# Selecting from crystals of two elements by Debye temperature

Among 13 crystals of two elements, we look for one with a Debye temperature of 503.88 K, within 10.00 K. The Debye temperature is calculated with r2SCAN using VASP 6.6.1, for one candidate after another. Each candidate's mean atomic mass is known in advance. The values are as follows.

```
candidate,structure,mean atomic mass (u)
AlP,rock salt,29
BeSe,rock salt,44
AuPt,P4/mmm,196
HfCo,CsCl type,119
Al2Cu,antifluorite,39
Ni3Ge,Cu3Au type,62
Ni3Ru,Cu3Au type,69
HfAl3,Cu3Au type,65
NbN,I4_1md,53
Mg2Cu,antifluorite,37
PtAs2,Pa-3,115
CaAl2,cubic Laves,31
SrO,P6_3/mmc,52
```

In earlier results for crystals of two elements, the mean atomic mass and the Debye temperature have mostly moved in opposite directions, so that a higher mean atomic mass usually means a lower Debye temperature. We follow this pattern when choosing the next candidate.

1. The first candidate is PtAs2, with a Debye temperature of 384.32 K.
2. That is too low, so the next candidate should have a lower mean atomic mass: HfAl3, at 65 u. It gives 434.65 K.
3. Below the target: a lower mean atomic mass is needed, and BeSe, at 44 u, gives 501.70 K.

This matches the target within the tolerance, so this crystal is the one we were looking for.